We determine the pressure at which the density of Ca2AuN (Heusler) reaches 6.642 g/cm³ within 0.040 g/cm³, using MACE-MPA-0 calculations in MACE 0.3.16. Calculations are available only at the following settings: 0, 2.5, 5, 7.5 and 10 GPa.

The search starts at 0 GPa, giving 6.036 g/cm³. It is known that pressure raises the density. As the value so far is too low, the search moves to 5 GPa, which gives 6.472 g/cm³. From a straight line through the last two runs, the target lies at about 6.9 GPa. The run at 7.5 GPa, the closest available setting, gives 6.649 g/cm³. As this is within tolerance of the target value, no further runs are needed.